# Candidates among crystals of space group Cm that contain sulfur for a wanted longitudinal speed of sound

I looked for a longitudinal speed of sound of 4.346 km/s, within 0.060 km/s, among 11 crystals of space group Cm that contain sulfur. Each candidate was calculated in turn, using SevenNet-l3i5 in SevenNet.

From earlier calculations, the candidates have the following mean nearest-neighbour distances.

```
candidate    mean nearest-neighbour distance (Å)
CuAgGeS3                                    2.30
Ta2Nb4S15                                   2.40
Na4SiGeS6                                   2.38
Na4SiGeS4O2                                 2.15
Hg4TeSeS2                                   2.65
Cd4TeSeS2                                   2.63
La4Se3SO4                                   2.38
Zr2Si2SO7                                   1.76
AlGaIn2S5O                                  2.30
Cu2SnS3                                     2.32
Cd6Te3Se2S                                  2.70
```

I chose by mean nearest-neighbour distance. In earlier results for crystals of space group Cm that contain sulfur, crystals with a larger mean nearest-neighbour distance mostly have a lower longitudinal speed of sound.

1. The first run was for Zr2Si2SO7. It gave a longitudinal speed of sound of 6.537 km/s.
2. Too high. Next was Cu2SnS3, with a larger mean nearest-neighbour distance of 2.32 Å. The result was 4.388 km/s.

That matches 4.346 km/s within the tolerance. This is the one. It took two runs.